### Finding the biaxial strain in the (100) plane that gives NbMo (Cmmm) the wanted volume per atom

Question: which biaxial strain in the (100) plane brings the volume per atom of NbMo (Cmmm) to 16.23 Å³, within 0.05 Å³? We use LDA calculations in GPAW to find out. The available settings are -1.5, 0, +1.5 and +3 %. No other values can be used.

The search starts at 0 %, with a result of 15.90 Å³. So far the result is too low. We use a known fact here: stretching a crystal usually gives it more volume. This points to +3 %, which gives 16.50 Å³. We draw a straight line through the last two results. It meets the target at about +1.7 %. We run at +1.5 %, the closest setting we have, and get 16.20 Å³. The result is within the tolerance. The search is done.